**Screening crystals that contain rhenium for a target Fermi velocity**

Among 13 crystals that contain rhenium, a crystal with a Fermi velocity of 4.73 ×10⁵ m/s, within 0.10 ×10⁵ m/s, was sought. Candidates were calculated one after another with r2SCAN in VASP. The mean nearest-neighbour distance of each candidate was already known from earlier calculations and is listed below.

| candidate | structure | mean nearest-neighbour distance (Å) |
|---|---|---|
| ReW | Cmmm | 2.698 |
| RuRe3 | Imm2 | 2.689 |
| ReW3 | R-3m | 2.717 |
| Cr3Re | P4/mmm | 2.514 |
| ZnRe | CsCl type | 2.614 |
| ReMo3 | P4/mmm | 2.718 |
| TiRe | CsCl type | 2.688 |
| IrRe3 | I4/mmm | 2.740 |
| V3Re | P4/mmm | 2.599 |
| GaAuRe2 | P4/mmm | 2.643 |
| GaHgRe2 | P4/mmm | 2.664 |
| ReW2 | Fmmm | 2.712 |
| NbRe2Mo | C2/m | 2.725 |

For crystals that contain rhenium, a larger mean nearest-neighbour distance had mostly coincided with a higher Fermi velocity in earlier results, so candidates were selected with this in mind. The calculation for ReMo3, the first candidate, gave 5.55 ×10⁵ m/s. Since the result was too high, the next candidate was chosen with a smaller mean nearest-neighbour distance. This was GaHgRe2 (2.664 Å), which gave 4.70 ×10⁵ m/s. This was the crystal that had been sought, and the search ended there.